### Searching crystals that contain lead for a target effective hole mass

Target: an effective hole mass of 0.490 mₑ ± 0.030 mₑ, among 11 crystals that contain lead. Each effective hole mass is calculated individually with LDA in the unnamed plane-wave code. The table lists the minimum direct gap of each candidate, taken from earlier calculations.

```json
[
  {"candidate": "HfTi2Pb3O9 (Cm)", "minimum direct gap (eV)": 2.42},
  {"candidate": "LaZrAlPbO6 (F-43m)", "minimum direct gap (eV)": 3.14},
  {"candidate": "TaPb2BiO6 (Amm2)", "minimum direct gap (eV)": 1.59},
  {"candidate": "Cs2ZnPbBr6 (Pmm2)", "minimum direct gap (eV)": 1.90},
  {"candidate": "PbTiO3 (cubic perovskite)", "minimum direct gap (eV)": 1.51},
  {"candidate": "BaHf2PbO6 (I4mm)", "minimum direct gap (eV)": 3.74},
  {"candidate": "Zr2SnPbO6 (Pmm2)", "minimum direct gap (eV)": 1.69},
  {"candidate": "TaPb2BiO6 (I4/m)", "minimum direct gap (eV)": 1.73},
  {"candidate": "LaHfAlPbO6 (F-43m)", "minimum direct gap (eV)": 3.20},
  {"candidate": "HfSnPb2O6 (C2/m)", "minimum direct gap (eV)": 2.35},
  {"candidate": "Cs2MgPbBr6 (Pmm2)", "minimum direct gap (eV)": 2.00}
]
```

The choice of candidate follows a trend seen in earlier results for crystals that contain lead: a larger minimum direct gap mostly comes with a larger effective hole mass.

For TaPb2BiO6 (I4/m), the first candidate, the calculated effective hole mass is 0.448 mₑ. The value falls short. Cs2MgPbBr6, with a larger minimum direct gap of 2.00 eV, is tried next and gives 0.258 mₑ. The result for Cs2MgPbBr6 moved away from the target, against the rule of thumb, so the minimum direct gap is not all that counts. Since the value is too low, we choose HfTi2Pb3O9, whose minimum direct gap is larger at 2.42 eV. The result is 0.504 mₑ. With this result, the sought crystal is found and the search is complete.